Finding a crystal with a specified mean nearest-neighbour distance among crystals of space group P4/mmm that contain platinum

Among 9 crystals of space group P4/mmm that contain platinum, we seek one with a mean nearest-neighbour distance of 2.64 Å within 0.01 Å. The calculations use PBE as implemented in Quantum ESPRESSO, one candidate at a time. We list the candidates together with their known mean atomic masses.

```
candidate,mean atomic mass (u)
Mn2FePt9,160.12
Co2PdPt,104.84
Fe9PdPt2,83.27
Pt3Ir,194.37
MnFePt6,160.16
Ni2PdPt,104.72
FePt3,160.27
AlPt,111.03
PdPt,150.75
```

The choice of candidates follows a trend in earlier results for crystals of space group P4/mmm that contain platinum. There, a higher mean atomic mass mostly comes with a larger mean nearest-neighbour distance. The search begins with Co2PdPt. Its mean nearest-neighbour distance is 2.66 Å. This exceeds the target. The next candidate has a lower mean atomic mass. We choose Fe9PdPt2, with 83.27 u, which yields 2.63 Å. The search is complete after two runs, as this crystal meets the target within the tolerance.